## Which of the crystals of space group I4_1/a meets a set band gap

Among 8 crystals of space group I4_1/a, one with a band gap of 1.46 eV, within 0.10 eV, was sought. Candidates were calculated one after another with r2SCAN+D3(BJ) in the unnamed plane-wave code. Earlier calculations had already given the formation energy for every candidate. These values are shown in the table.

| candidate | formation energy (eV/atom) |
|---|---|
| LuSbO4 | -2.595 |
| LuNbO4 | -3.454 |
| SiGeO4 | -2.232 |
| BaWS4 | -1.301 |
| ScVO4 | -3.144 |
| LuBiO4 | -2.228 |
| YVO4 | -3.298 |
| SiGeS4 | -0.620 |

The search drew on earlier results for crystals of space group I4_1/a, in which a higher formation energy mostly coincided with a smaller band gap.

The first calculation, for BaWS4, returned 1.75 eV. Since the value exceeded the target, SiGeS4 was chosen for its higher formation energy of -0.620 eV/atom. Its result was 1.46 eV. With this result inside the tolerance, the crystal was identified and no further candidates were examined. The search used two runs.